# Search among point defects in crystals that contain tungsten for a wanted change in volume per atom

One candidate at a time, the change in volume per atom is calculated with EAM in LAMMPS until one of 14 point defects in crystals that contain tungsten gives −0.92 % within 0.20 %. Distance to the site's neighbours of each candidate, from earlier calculations:

| candidate | crystal structure | defect | mean distance to neighbours (Å) |
|---|---|---|---|
| W2Mo | I4/mmm | Ta-doped, cell of 27 atoms | 2.75 |
| WMo | Pmmm | 25% Zr | 2.80 |
| W5Mo | Cmmm | 5% Ta | 2.75 |
| TaW | Cmmm | 6.25% Fe | 2.74 |
| TaWMo2 | P2/m | 25% Zr | 2.80 |
| W2Mo5 | C2/m | Ta-doped, cell of 28 atoms | 2.74 |
| Co3W | P6_3/mmc | Mo-doped, cell of 24 atoms | 2.60 |
| W | bcc | 6.25% Co | 2.71 |
| WMo4 | C2/m | 12.5% Ta | 2.74 |
| W3Mo2 | I4/mmm | Ta-doped, cell of 25 atoms | 2.74 |
| Ti2W5 | Fmmm | 25% Zr | 2.83 |
| TaCo6W | P-6m2 | 16.7% Ni, +0.75% biaxial strain in the (0001) plane | 2.55 |
| WMo5 | P2/m | 25% Ta | 2.74 |
| W3Mo | Cmmm | 16.7% Zr | 2.83 |

Earlier results for point defects in crystals that contain tungsten show that a larger distance to the site's neighbours mostly goes with a larger change in volume per atom. This guides the choice of the next candidate.

For Ta-doped W2Mo, calculated first, the result is 0.35 %. Since the value is above the target, W with 6.25% Co follows, with its smaller distance to the site's neighbours of 2.71 Å. It gives −0.94 %. That matches the target within tolerance. The search ends with this crystal.